### The thickness of a film with (110) faces at which TiO2 (I4_1/amd) reaches a chosen mean nearest-neighbour distance

The question was at which thickness of a film with (110) faces the mean nearest-neighbour distance of TiO2 (I4_1/amd) comes to 1.887 Å, within 0.002 Å. I answered it by calculations with Buckingham in LAMMPS. As it stands, we can compute results at 4, 6.7, 9.3 and 12 Å and at no other settings.

A first run at 6.7 Å gave a value of 1.878 Å.

The result is too low, but a single run cannot indicate the direction. A second run at 9.3 Å gave 1.888 Å. As this is within the tolerance, no further runs were needed. The search took two runs in total.